Question: which of the 9 crystals that contain silver reaches a minimum direct gap of 0.287 eV, within 0.060 eV? It is answered by calculating one candidate at a time with MS2 in GPAW. The crystal structures were relaxed beforehand with another method, r2SCAN. The mean atomic mass of each candidate is already known:

```json
[
  {"candidate": "In2CuAgTe4", "structure": "I-4", "mean atomic mass (u)": 114},
  {"candidate": "ZnAg2SnS4", "structure": "I-42m", "mean atomic mass (u)": 66},
  {"candidate": "AgCSN", "structure": "R3m", "mean atomic mass (u)": 41},
  {"candidate": "AlGaAg2S4", "structure": "I-4", "mean atomic mass (u)": 55},
  {"candidate": "AlGaAg2Te4", "structure": "I-4", "mean atomic mass (u)": 103},
  {"candidate": "AlGaAg2Se4", "structure": "I-4", "mean atomic mass (u)": 79},
  {"candidate": "InAgTeS", "structure": "I2_12_12_1", "mean atomic mass (u)": 96},
  {"candidate": "YAg3Br6", "structure": "Fm-3m", "mean atomic mass (u)": 89},
  {"candidate": "Ag3SBr", "structure": "Fmm2", "mean atomic mass (u)": 87}
]
```

For crystals that contain silver, earlier results suggest that a higher mean atomic mass mostly comes with a smaller minimum direct gap. The candidates are picked with this in mind.

The search begins with Ag3SBr, which gives 1.281 eV. Too high. Next is AlGaAg2Te4, chosen for its higher mean atomic mass of 103 u, and it gives 1.010 eV. The result lies above the target, so In2CuAgTe4, whose mean atomic mass is higher at 114 u, is tried. It gives 0.254 eV. The search therefore ends here, after three runs, with the crystal that reaches 0.287 eV.